Among 12 crystals that contain indium, one is sought whose maximum zone-centre phonon frequency without LO shift lies within 20.0 cm⁻¹ of 308.2 cm⁻¹. Candidates are calculated one after the other, using r2SCAN in VASP.

The mean atomic mass of each candidate is already known and listed below.

```json
[
  {"candidate": "KIn3P2Te2 (P-4m2)", "mean atomic mass (u)": 87.6},
  {"candidate": "AlIn2Sb3 (I-4m2)", "mean atomic mass (u)": 103.7},
  {"candidate": "YIn4N5 (I4/mmm)", "mean atomic mass (u)": 61.8},
  {"candidate": "In4PN3 (P-43m)", "mean atomic mass (u)": 66.5},
  {"candidate": "Sc2Ga3InN6 (P-3m1)", "mean atomic mass (u)": 41.5},
  {"candidate": "InBP2 (P3m1)", "mean atomic mass (u)": 46.9},
  {"candidate": "In3BAs2P2 (Pmm2)", "mean atomic mass (u)": 70.9},
  {"candidate": "In4CuAg (I422)", "mean atomic mass (u)": 105.1},
  {"candidate": "InTe (rock salt)", "mean atomic mass (u)": 121.2},
  {"candidate": "GaIn3N4 (Pm)", "mean atomic mass (u)": 58.8},
  {"candidate": "AlGaInAs3 (P3m1)", "mean atomic mass (u)": 72.7},
  {"candidate": "InPt (CsCl type)", "mean atomic mass (u)": 154.9}
]
```

Among crystals that contain indium, those with a higher mean atomic mass mostly have a lower maximum zone-centre phonon frequency without LO shift. The search uses this as a guide.

First candidate: GaIn3N4, with a maximum zone-centre phonon frequency without LO shift of 624.1 cm⁻¹. This is too high. A crystal with a higher mean atomic mass is next: In4CuAg, with 105.1 u. It gives 184.1 cm⁻¹. By a straight line through the last two results, the target lies at a mean atomic mass of about 92.0 u. Among those not yet calculated, KIn3P2Te2 is closest, with 87.6 u. Its result is 306.8 cm⁻¹. The crystal meets the target. No further candidates are needed.